The Fermi velocity of ZrWC2 (Pmm2) is to be brought to 3.004 ×10⁵ m/s, within 0.006 ×10⁵ m/s, by adjusting the strain along [001] under uniaxial stress. All runs use WC in Quantum ESPRESSO 7.5. Prior to these calculations, all structures were relaxed using r2SCAN. Results can be obtained at -3, -2, -1 and 0 %. Intermediate or additional settings are not available.

A first calculation is made at -3 %, with the result 3.044 ×10⁵ m/s. An extreme setting was used for the first run, and the resulting value exceeded the target. The remaining settings all lie on one side of it. Of these, -2 % came next and gave 3.005 ×10⁵ m/s. The target is thereby reached within the tolerance, which ends the search after a total of two runs.